Finding a crystal with a chosen mean nearest-neighbour distance among crystals of space group I4/mmm

Among 14 crystals of space group I4/mmm, one with a mean nearest-neighbour distance of 3.521 Å is wanted, to within 0.060 Å. The mean nearest-neighbour distance is obtained for each candidate in turn with PBE, using SIESTA 5.4.2. The table below gives the known mean atomic mass of each candidate.

```
candidate   mean atomic mass (u)
Li2NiH4                       11
Mg2Sn2PbS5                    65
CaPd2Si2                      62
La2CuO4                       58
Cd4Sb2O                      101
Al3W                          66
BaLaBi                       162
Zr2Cd                         98
KLaBi                        129
Mg2Zn                         38
Ta2CuRu                      132
LaPd2Ge2                      99
Ba2Sb                        132
Ca4CI4                        76
```

Previous work on crystals of space group I4/mmm shows that a higher mean atomic mass usually goes with a larger mean nearest-neighbour distance. Within crystals of space group I4/mmm, this serves as a guide when choosing which candidate to calculate.

1. The search starts with Mg2Sn2PbS5, which gives 2.669 Å.
2. That falls short, so the next candidate is Ta2CuRu, with a higher mean atomic mass of 132 u. The calculation gives 2.777 Å.
3. Since the result falls short of the target, BaLaBi is chosen next for its higher mean atomic mass of 162 u. Its value is 3.573 Å.

This crystal matches the target within the tolerance and is the one sought.